**Which of the crystals of space group I-42d has the wanted band gap**

Among 9 crystals of space group I-42d, we look for a band gap of 1.353 eV within 0.050 eV. Candidates are run one after another, with PBEsol in SIESTA. We already have the formation energy of every candidate from earlier calculations. The table shows them.

| candidate | formation energy (eV/atom) |
|---|---|
| Cd2SeS | -0.6021 |
| Hf2SiN4 | -1.7485 |
| MgSiP2 | -0.4009 |
| AlAuSe2 | -0.3936 |
| MgCdSe2 | -0.8739 |
| CdSiP2 | -0.1978 |
| Zn2SeS | -0.7453 |
| Lu2GeTe | -0.4684 |
| Cd2TeS | -0.4660 |

We use a trend from earlier results for crystals of space group I-42d: where the formation energy is higher, the band gap is mostly smaller.

1. The search begins with AlAuSe2. The result is 0.206 eV.
2. Too low. Next is Hf2SiN4, whose formation energy is lower, at -1.7485 eV/atom. The result is 1.382 eV.

This is the crystal we wanted. We stop here.